Question: at which biaxial strain in the (0001) plane does the volume per atom of Al2AsP (R3m) reach 21.291 Å³, within 0.070 Å³? Calculations with GFN1-xTB in tblite answer it. Runs are possible only at -2.4, -1.2, 0, +1.2 and +2.4 %.

Starting at 0 %, the calculation returns 21.446 Å³. The value so far is too high. Since stretching a crystal usually gives it more volume, the next run uses -2.4 %. It gives 20.729 Å³.

The results at -2.4 % and 0 % bracket the target, so -1.2 %, between them, comes next and gives 21.087 Å³. No setting reaches 21.291 Å³ within the tolerance. -1.2 % and 0 % are neighbours, and their results bracket the target, but neither lies within the tolerance. The closest is 0 %, with 21.446 Å³. A straight line between the two results reaches 21.291 Å³ at about -0.5 %.